**Screening crystals that contain silicon by mean nearest-neighbour distance**

The search covers 12 crystals that contain silicon and looks for a mean nearest-neighbour distance of 2.5353 Å ± 0.0300 Å. Each candidate gets its own PBEsol calculation in VASP. The mean atomic mass of each candidate, known beforehand, appears below.

| candidate | mean atomic mass (u) |
|---|---|
| YHfCu2Si4 (P4mm) | 63.35 |
| Nb3IrSi4 (Pm) | 72.91 |
| ZrHf4Ta5Si6 (P3) | 117.40 |
| TaSi3C4 (P3m1) | 39.16 |
| SiGeO4 (Pc) | 27.45 |
| TiCoSi (Pnma) | 44.96 |
| Zn2SiGeN4 (P2_1) | 35.94 |
| V6NiSi (P-4m2) | 49.05 |
| ZnCdSiO4 (Pmc2_1) | 38.55 |
| CuSiBiS (R3m) | 83.17 |
| Si3Ge5 (P1) | 55.93 |
| CoPt4Ru2Si2Ge2 (P3m1) | 112.98 |

Among crystals that contain silicon, earlier results show that a higher mean atomic mass mostly goes with a larger mean nearest-neighbour distance. This guides the choice.

We start with V6NiSi. Its mean nearest-neighbour distance comes out as 2.3607 Å.

The value is too low. Next comes YHfCu2Si4, with a higher mean atomic mass of 63.35 u, and it gives 2.5394 Å.

The result matches the target of 2.5353 Å within the tolerance. This is the crystal the search looks for.